Finding the pressure at which ScPdSb (half-Heusler) reaches a chosen lattice parameter a

For ScPdSb (half-Heusler), we look for the pressure at which the lattice parameter a comes to 6.183 Å, allowing a deviation of 0.005 Å. Each run uses LDA in GPAW 26.7.0. Calculations are available only at the following settings: 0, 1.5, 3 and 6 GPa.

The first run, at 0 GPa, gives 6.229 Å.

Physics tells us that pressure usually shortens the lattice parameters. With the current value too high, the search moves to 3 GPa, which gives 6.180 Å. We have reached the target of 6.183 Å within the tolerance, so we stop.